**A worked example: biaxial strain in the (0001) plane and the maximum zone-centre phonon frequency without LO shift of PdTe2 (CdI2 type)**

Our question: at what biaxial strain in the (0001) plane does the maximum zone-centre phonon frequency without LO shift of PdTe2 (CdI2 type) reach 180.45 cm⁻¹, within 0.80 cm⁻¹? We answer it with PBEsol calculations in the unnamed plane-wave code. Keep in mind that we cannot pick any setting we like. Runs exist for -2.4, -1.2, 0, +1.2 and +2.4 % and nothing else.

We start at −2.4 %. The result is 190.41 cm⁻¹.

The first run sat at the edge of the available settings. Its result was too high, so every remaining candidate lies on one side. We try 0 % and get 184.86 cm⁻¹.

Fit a straight line to the last two points. The target falls at roughly +1.9 %. So we run at +2.4 %, the nearest setting. We get 174.81 cm⁻¹.

A linear estimate gives about +1.1 %. We pick +1.2 %, the closest available setting. The run gives 180.25 cm⁻¹.

That meets the tolerance. No further runs are needed.